Among 9 films that contain cadmium, I search for an ionisation energy of 3.3 eV within 0.1 eV, using r2SCAN in VASP 6.6.1 for one candidate after another. The mean nearest-neighbour distance of each candidate is known from earlier calculations and is listed below.

```
candidate         crystal structure    film  mean nearest-neighbour distance (Å)
KCdSb(100)                   P4/nmm  14.4 Å                                3.111
Zn2CdSeS2(11-20)               P3m1   7.9 Å                                2.348
MgZn3CdSe5(100)                Imm2   8.2 Å                                2.446
CdCu2GeSe4(100)               I-42m   8.6 Å                                2.360
BaCd2P2(11-20)                P-3m1   6.7 Å                                2.719
BaCdSbF(100)                 P4/nmm   6.8 Å                                2.696
Cd3TeSe2(10-10)              P6_3mc   7.6 Å                                2.638
Cd3TeSeS(100)                  Imm2   4.4 Å                                2.559
InCd2CuS4(100)                I-42m  14.1 Å                                2.393
```

Among films that contain cadmium, those with a larger mean nearest-neighbour distance have mostly shown a lower ionisation energy in earlier results. I relied on this when selecting candidates.

I start with InCd2CuS4(100), whose ionisation energy comes out at 5.1 eV. The result is too high. I move to a larger mean nearest-neighbour distance and try BaCd2P2(11-20) (2.719 Å), which gives 3.9 eV. Since the value is above the target, I choose KCdSb(100), whose mean nearest-neighbour distance is larger at 3.111 Å. Its result is 3.3 eV. With this result, the search is complete. This is the crystal I was after.